Calculations with MACE-MPA-0, done in MACE 0.3.16, are used to find the strain along [0001] under uniaxial stress at which the density of GeSn (wurtzite) comes to 5.507 g/cm³, within a tolerance of 0.007 g/cm³. For reference, the available settings are -2.4, -1.2, 0, +1.2 and +2.4 %, and no others.

Starting at 0 %, the calculation gives 5.545 g/cm³. It is known that stretching a crystal usually lowers its density. With the current value too high, the next setting to try is +1.2 %, which yields 5.511 g/cm³. The result meets the target within the tolerance, which ends the search after two runs.